### The change in volume per atom across phosphorus-doped crystals and the search for a desired value

Which of 14 phosphorus-doped crystals attains a change in volume per atom of 2.94 %, within a tolerance of 0.30 %? Candidates are calculated in turn, at the HISS level in the unnamed code.

Previous calculations provide the distance to the site's neighbours for all of the candidates. These values are given below.

```
candidate  crystal structure                     defect  mean distance to neighbours (Å)
ZnTe                wurtzite  P-doped, cell of 36 atoms                            2.810
Zr5Te4                  I4/m  P-doped, cell of 27 atoms                            2.689
ZnGeO3                  Pnma  P-doped, cell of 40 atoms                            2.273
TaGaO4                  P2/c  P-doped, cell of 24 atoms                            2.125
Mg3BN3                P4/mmm  P-doped, cell of 56 atoms                            2.358
Y2O3                    Ia-3  P-doped, cell of 40 atoms                            2.569
Ti5Se4                  I4/m  P-doped, cell of 27 atoms                            2.494
CaTiGeO5                C2/c  P-doped, cell of 32 atoms                            2.154
KBi2SbO6                  R3  P-doped, cell of 40 atoms                            1.737
InAs               rock salt  P-doped, cell of 32 atoms                            2.755
Sr3V2O8                 R-3m  P-doped, cell of 52 atoms                            2.216
MgWO4                   P2/c  P-doped, cell of 24 atoms                            1.713
YC2                   I4/mmm  P-doped, cell of 24 atoms                            1.695
Ba2LaTaO6                R-3  P-doped, cell of 30 atoms                            2.572
```

Which candidate to try is decided with reference to phosphorus-doped crystals, for which earlier work shows that a larger distance to the site's neighbours is mostly accompanied by a smaller change in volume per atom.

1. Starting with P-doped ZnGeO3, one obtains a change in volume per atom of 4.58 %.
2. As the result exceeds the target, the next candidate should have a larger distance to the site's neighbours. P-doped Mg3BN3, with 2.358 Å, yields 3.82 %.
3. A straight line through the last two results puts the target at a distance to the site's neighbours of about 2.456 Å. Of the remaining candidates, P-doped Ti5Se4 comes nearest (2.494 Å), and it gives -0.22 %.

Taken together, the results so far and the rule that guided the search require the sought crystal to have a distance to the site's neighbours between 2.358 Å and 2.494 Å, yet none of the candidates still untried falls within that interval. The closest result, 3.82 %, was that of P-doped Mg3BN3.